The density of TaRu (Imma) should reach 19.41 g/cm³ within 0.20 g/cm³. The share of Ru replaced by Os is varied to find the point. Method: PBEsol, program: VASP. The available settings are 0, 25, 50, 75 and 100 %. No others can be run.

The first run is at 0 %. It gives 14.99 g/cm³. An extreme setting was used for the first run. The value it gave was too low. The search can only move one way from there. 50 % came next. It gave 17.23 g/cm³. The last two points on a straight line give about 99 % for the target. The run goes to 100 %, the nearest option, and gives 19.46 g/cm³. Target met: 100 % gives 19.46 g/cm³. Runs made: three runs.

Below is the full list of runs, kept in the order they were made.

\begin{tabular}{lr}
\hline
share replaced (\%) & density (g/cm³) \\
\hline
0 & 14.99 \\
50 & 17.23 \\
100 & 19.46 \\
\hline
\end{tabular}